This section follows a search among 10 crystals of space group P-3m1 for a transverse speed of sound of 2.74 km/s, within 0.05 km/s, in which the candidates are calculated one at a time with CHGNet 0.3.0 in the chgnet package.

As a starting point, the following table lists the mean nearest-neighbour distance for each candidate, as known from earlier calculations.

```
candidate   mean nearest-neighbour distance (Å)
CsScMo2O8                                  1.95
CsK2ScV2O8                                 2.01
Mg2NbO3                                    2.13
MnNi2O3                                    2.15
MgBe2P2                                    2.30
BaCd2P2                                    2.81
Sr2MnPbO6                                  2.11
BaCd2Sb2                                   3.08
Rb2SnF6                                    2.23
La2O3                                      2.44
```

Earlier results for crystals of space group P-3m1 show that those with a larger mean nearest-neighbour distance mostly have a lower transverse speed of sound. This guides the choice among the candidates. For the first candidate, MnNi2O3, the transverse speed of sound is found to be 2.81 km/s. The value is above the target, and the next candidate is therefore MgBe2P2, whose mean nearest-neighbour distance of 2.30 Å is larger. Its result is 2.71 km/s. The value lies within the tolerance, so this is the crystal the search was meant to find.